The question was which of 12 crystals of space group P6_3/mmc reaches a basal-plane thermal expansion coefficient at 300 K of 11.35 ×10⁻⁶/K within 0.60 ×10⁻⁶/K, and we answered it by calculating one candidate at a time with PBEsol in VASP.

Earlier calculations give the bulk modulus of each candidate, listed below.

```
candidate,bulk modulus (GPa)
KNbS2,78
BaLiAs,39
AlAgO2,171
NaNbSe2,68
Li3N,70
KAuTe,32
BaO,63
BaAgBi,40
HfBeSi,155
SrAuSb,55
BaAgAs,52
Si,94
```

Earlier results for crystals of space group P6_3/mmc show that those with a higher bulk modulus mostly have a smaller basal-plane thermal expansion coefficient at 300 K, which guides the choice among these candidates.

A first calculation for HfBeSi yields a basal-plane thermal expansion coefficient at 300 K of 6.13 ×10⁻⁶/K. As this falls short of the target, we moved to Si, a crystal with a lower bulk modulus (94 GPa), which gives 1.82 ×10⁻⁶/K. The result for Si moved away from the target, against the rule of thumb, so the bulk modulus is clearly not all that counts. We continued the search nonetheless. Since the result is too low, we chose BaLiAs, whose bulk modulus is lower at 39 GPa, and obtained 19.61 ×10⁻⁶/K. A straight line through the last two results puts the target at a bulk modulus of about 65 GPa. Of the remaining candidates, BaO (63 GPa) comes nearest, and it gives 5.34 ×10⁻⁶/K. Joining the last two results by a straight line suggests a bulk modulus of roughly 53 GPa. The closest remaining candidate is BaAgAs, at 52 GPa, which yields 13.52 ×10⁻⁶/K. A linear estimate from the last two results points to a bulk modulus of about 55 GPa. Among those left, SrAuSb (55 GPa) is closest, with a result of 11.61 ×10⁻⁶/K. This lies within the tolerance around the target of 11.35 ×10⁻⁶/K, so this crystal is the one sought, found after six runs.